We look for the biaxial strain in the (001) plane that brings the density of TaWC2 (Pmm2) to 15.18 g/cm³ within 0.03 g/cm³, using PET-OMAD-S in UPET. The set of possible settings consists of -1, 0, +1 and +2 % and nothing in between.

At +1 %, the first calculation yields 14.78 g/cm³. The current result is too low. We use the fact that stretching a crystal usually lowers its density and choose 0 % as the next setting. This run gives 14.97 g/cm³.

Through the last two results, a straight line hits the target near −1.1 %. At −1 %, the nearest setting we can use, we get 15.17 g/cm³. With this run the target 15.18 g/cm³ is met within the tolerance. The search is complete after three runs.